Here we search for one setting. What pressure brings the mean nearest-neighbour distance of Li2TaNbO6 (R3) to 1.908 Å? We accept any result within 0.001 Å. The runs use VASP 6.6.1 with PBEsol. Keep in mind that we cannot pick any setting we like. Runs exist for 0, 2, 4, 6 and 8 GPa and nothing else.

The first run is at 0 GPa. It gives 1.932 Å.

We are too high at the moment. Recall that pressure usually brings the atoms closer together. This points us to 2 GPa, which gives 1.925 Å.

Fit a straight line to the last two points. The target falls at roughly 6.9 GPa. So we run at 6 GPa, the nearest setting. We get 1.914 Å.

Draw a straight line through the last two runs. It reaches the target at about 8.2 GPa. The nearest available setting is 8 GPa. It gives 1.908 Å.

This is close enough to the target of 1.908 Å. We stop here.